Worked exercise: using PBEsol in VASP 6.6.1, determine the share of S replaced by Te for which the lattice parameter a of W2MoSe3S3 (single layer) equals 3.21 Å to within 0.01 Å. We are restricted to the settings 0, 33.3, 66.7 and 100 %, since runs are possible at these and at no others.

The opening run is made at 100 %, and it returns 3.38 Å.
The opening run, at an extreme setting, gave too high a value. That leaves settings on a single side. Next is 66.7 %, with a result of 3.32 Å.
A straight line through the last two runs reaches the target at about 6 %. The nearest available setting is 0 %, which gives 3.21 Å.
The value is now close enough to 3.21 Å, and no further runs are needed.